A search among films that contain bismuth for a chosen minimum direct gap

Using PBEsol in Quantum ESPRESSO, we calculate the minimum direct gap of 14 films that contain bismuth one by one until a value of 0.48 eV, within 0.07 eV, is found.

Earlier calculations provide the mean nearest-neighbour distance of every candidate. These values are collected in the following table.

| candidate | crystal structure | film | mean nearest-neighbour distance (Å) |
|---|---|---|---|
| La2BiN(100) | P4/nmm | 9.5 Å | 2.512 |
| Bi2O3(0001) | R-3c | 6.9 Å | 2.176 |
| BiSeCl(001) | Pnma | 11.2 Å | 2.798 |
| SrMg2Bi2(11-20) | P-3m1 | 7.2 Å | 2.977 |
| Rb5Sr2Bi3(100) | I4/mmm | 5.9 Å | 3.532 |
| NaBiS2(11-20) | – | 8 Å, Bi at the surface | 2.628 |
| AgBiO2(010) | C2/m | 3.5 Å | 2.027 |
| BaBiBrO2(100) | I4mm | 8.1 Å | 2.445 |
| Na6BiSb(11-20) | P-6m2 | 5.4 Å | 3.066 |
| Bi2SO2(101) | I4/mmm | 3.6 Å | 2.264 |
| Bi2SeO2(101) | I4/mmm | 7.4 Å | 2.320 |
| Na2BiSbS4(11-20) | – | 8 Å, Sb at the surface | 2.585 |
| BiS2(001) | C2/m | 22.0 Å | 2.444 |
| BiVO4(001) | I4_1/a | 5.8 Å | 1.809 |

Earlier results for films that contain bismuth show that those with a larger mean nearest-neighbour distance mostly have a smaller minimum direct gap. We use this to guide the choice among the candidates.

We begin with BiSeCl(001), whose minimum direct gap comes out at 1.74 eV.

Too high. Following the rule of thumb, we move to a larger mean nearest-neighbour distance and calculate Rb5Sr2Bi3(100) (3.532 Å), which gives 0.32 eV.

This is too low, so the next candidate should have a smaller mean nearest-neighbour distance. We take Na6BiSb(11-20), with a mean nearest-neighbour distance of 3.066 Å, and obtain 0.37 eV.

To raise the value, the next candidate is SrMg2Bi2(11-20), with a smaller mean nearest-neighbour distance, namely 2.977 Å. Its result is 0.45 eV.

This crystal therefore meets the target of 0.48 eV within the tolerance, and the search ends after four runs.